Target: a density of 5.065 g/cm³, within 0.200 g/cm³, among 12 crystals that contain selenium. Each candidate is calculated in turn with optB88-vdW in CP2K.

For guidance, the table gives the already known mean atomic mass of every candidate.

| candidate | structure | mean atomic mass (u) |
|---|---|---|
| NbGaSe2S2 | Pm | 64 |
| Cd3PbSe4 | Pm-3m | 108 |
| Hf3Se2S4 | C2/m | 91 |
| Zr5Se4 | I4/m | 86 |
| AlSe | C2/m | 53 |
| Re2W2TeSe7 | Pm | 118 |
| Bi2TeSe | P3m1 | 156 |
| CaSe | rock salt | 60 |
| TiWSeS3 | P3m1 | 68 |
| WMoSe2S2 | P3m1 | 84 |
| Zr2WSnSe8 | P3m1 | 93 |
| Au3AsSeS2 | Cm | 116 |

Within crystals that contain selenium, the mean atomic mass and the density have tended to rise together: those with a higher mean atomic mass mostly have a higher density. This informs the choice.

Run 1: Zr2WSnSe8, with 6.145 g/cm³.

With the result too high, the search moves to TiWSeS3, whose mean atomic mass is 68 u, a lower value. It yields 5.726 g/cm³.

The value is above target. A lower mean atomic mass should help, so CaSe (mean atomic mass 60 u) was run next and gives 3.801 g/cm³.

A straight line through the last two results puts the target at a mean atomic mass of about 65 u. Of the remaining candidates, NbGaSe2S2 comes nearest (64 u), and it gives 4.529 g/cm³.

After four runs, the search ends without a candidate. The guiding rule and the data collected place the required mean atomic mass between 64 u and 68 u, and no remaining untried candidate lies there. Closest result: NbGaSe2S2, with 4.529 g/cm³.